Which of 12 crystals that contain selenium has a mean nearest-neighbour distance of 2.568 Å, within 0.020 Å? Each candidate is calculated in turn. The calculations use PET-MAD-S 1.6 in UPET. Each candidate's mean atomic mass is given in the following table.

| candidate | structure | mean atomic mass (u) |
|---|---|---|
| Ge6TeSe5 | C2/m | 79.9 |
| Be4CdSe2S3 | R3m | 40.3 |
| Nb2Pd3Se8 | Pbam | 87.4 |
| GaIn3Te2Se2 | F222 | 103.4 |
| GeBi2Te2Se2 | I-4m2 | 129.1 |
| Ge7Se5S2 | C2/m | 69.1 |
| Hg4TeSe3 | Cm | 145.9 |
| PtSe | rock salt | 137.0 |
| Cu2GeSe3 | Cc | 72.8 |
| TaNbSe3 | P2_1/m | 102.2 |
| Hg4SeS3 | P-43m | 122.2 |
| LaPd3Se4 | Pm-3n | 96.8 |

The candidates are crystals that contain selenium. For such crystals that contain selenium, earlier results link a higher mean atomic mass with a larger mean nearest-neighbour distance in most cases. The choice relies on this link.

The opening candidate is Hg4TeSe3, with a result of 2.701 Å. Too high. The next pick is GeBi2Te2Se2, whose mean atomic mass is lower, at 129.1 u. The result is 2.950 Å. Against the rule of thumb, GeBi2Te2Se2 moved the value away from the target. The mean atomic mass does not settle everything. The search carries on. With the result too high, Cu2GeSe3 came next because of its lower mean atomic mass (72.8 u). It gave 2.386 Å. Drawn straight through the last two results, the line meets the target near 91.0 u in mean atomic mass. Nb2Pd3Se8 comes nearest of the rest, at 87.4 u. The value is 2.479 Å. Linear estimate: the target lies at a mean atomic mass of about 101.4 u. Among those left, TaNbSe3 is closest, with 102.2 u. It gives 2.578 Å. That is the crystal looked for. No further candidates are needed.